Calculations with PET-OMAD-S in UPET 0.3.1 are made, one candidate after another, to find which of 10 crystals of space group R32 reaches a maximum zone-centre phonon frequency without LO shift of 683.18 cm⁻¹ within 20.00 cm⁻¹.

Earlier calculations provide the volume per atom for every candidate. These values are given in the following table.

| candidate | volume per atom (Å³) |
|---|---|
| Au5Sb | 18.091 |
| TaV2N3 | 9.204 |
| Zr3Mo3Si2 | 16.554 |
| AlGaO3 | 9.142 |
| TaW2N3 | 10.289 |
| Ag3SBr | 21.822 |
| Au5Sn | 17.805 |
| CO2 | 9.171 |
| TaNb2N3 | 10.660 |
| Ta3Al2W3 | 16.082 |

The selection is guided by a trend found earlier for crystals of space group R32: those with a larger volume per atom tend to have a lower maximum zone-centre phonon frequency without LO shift.

Au5Sn is calculated first and gives 131.60 cm⁻¹.

Since the value is too low, TaW2N3 is calculated next, its volume per atom (10.289 Å³) being smaller. The result is 525.42 cm⁻¹.

A smaller volume per atom is called for, as the last value was too low. For AlGaO3, with a volume per atom of 9.142 Å³, the calculation gives 693.47 cm⁻¹.

This crystal is the one sought, and the search concludes after three runs.